For Mg3Zn5O8 (P3m1), the strain along [1-100] under uniaxial stress that gives a volume per atom of 11.922 Å³, within 0.004 Å³, is sought with PBEsol calculations in VASP 6.6.1. The search is limited to runs at 0, +1, +2 and +3 %.

At 0 %, the result is 11.863 Å³. Because stretching a crystal usually gives it more volume, a value that is too low points to +1 %. That setting gives 11.893 Å³. On a straight line through the last two points, the target lies at about +2.0 %. A run at the nearest setting, +2 %, gives 11.922 Å³. That meets the target of 11.922 Å³ within tolerance. The search stops here, after three runs.